# Biaxial strain in the (0001) plane required for a target mean nearest-neighbour distance in MoP (NiAs type)

For MoP (NiAs type), the biaxial strain in the (0001) plane giving a mean nearest-neighbour distance of 2.473 Å, within 0.001 Å, was sought. The runs used r2SCAN in VASP. Runs were available for -2, -1, 0, +1 and +2 %, and only for these.

The run at −2 % came first and yielded 2.444 Å. It is known that stretching a crystal usually moves its atoms apart. With the value too low, 0 % was chosen next and gave 2.457 Å.

Taking a straight line through the previous two runs, the target lay at about +2.5 %. +2 % was the nearest setting available and gave 2.473 Å. Since this met the target within the tolerance, the search was complete after three runs.

All runs are collected in the table below, in the sequence in which they were performed.

```
strain (%)	mean nearest-neighbour distance (Å)
-2	2.444
0	2.457
2	2.473
```